# Reaching a chosen mean nearest-neighbour distance in BaClF (P4/nmm) by adjusting the pressure

At which pressure does BaClF (P4/nmm) attain a mean nearest-neighbour distance of 2.78 Å, within 0.01 Å? r2SCAN+D4 calculations in VASP address this. Runs are available at 0, 1.5, 3 and 4.5 GPa and at no intermediate values.

A first calculation at 4.5 GPa returns 2.76 Å.

At this stage the result is too low. It is known that pressure usually brings the atoms closer together. The search therefore moves to 3 GPa, which yields 2.78 Å.

The result agrees with the target of 2.78 Å within the tolerance, and the search is complete.